### Screening crystals of space group P3m1 for a target effective hole mass

This section searches 11 crystals of space group P3m1 for an effective hole mass of 0.373 mₑ, with a tolerance of 0.040 mₑ. The effective hole mass is calculated for each candidate in turn, with revPBE in GPAW 26.7.0. All structures used here had previously been relaxed with PBEsol.

For each candidate, the band gap is already known from earlier calculations:

| candidate | band gap (eV) |
|---|---|
| LaAlO3 | 2.479 |
| MgZn2Se3 | 1.678 |
| AlGa4InN6 | 1.111 |
| SiSnC2 | 1.674 |
| Al3AsP2 | 1.406 |
| LaScO3 | 3.641 |
| MgZn2HgS4 | 1.219 |
| GaBPN | 0.570 |
| LaLuO3 | 4.195 |
| SiPbC2 | 0.781 |
| GeSiC2 | 2.392 |

Earlier results for crystals of space group P3m1 show that those with a larger band gap mostly have a larger effective hole mass. This guides the choice of the next candidate.

The first candidate is LaScO3, with an effective hole mass of 2.056 mₑ. To bring the value down, a crystal with a smaller band gap is chosen: GaBPN, at 0.570 eV. It gives 0.396 mₑ. With this result the target is met, and the search among the crystals is complete.